At which pressure does the lattice parameter c of CoRuMo4 (R-3m) reach 23.5152 Å, within 0.0100 Å? Answered by PET-OMat-S calculations in UPET. Settings other than 0, 1.5, 3 and 6 GPa cannot be run.

Beginning at 0 GPa: 23.5863 Å. The value is too high. Since pressure usually shortens the lattice parameters, the next setting is 1.5 GPa, which gives 23.5618 Å. The last two points, joined by a straight line, give about 4.4 GPa. Closest available is 3 GPa, giving 23.5353 Å. Still short of the target. Continuing to 6 GPa gives 23.4820 Å. No setting meets the target. The target of 23.5152 Å lies between the results for 3 GPa and 6 GPa, but neither is within tolerance. Closest is 3 GPa, with 23.5353 Å. A straight line between the two results reaches the target at about 4.1 GPa.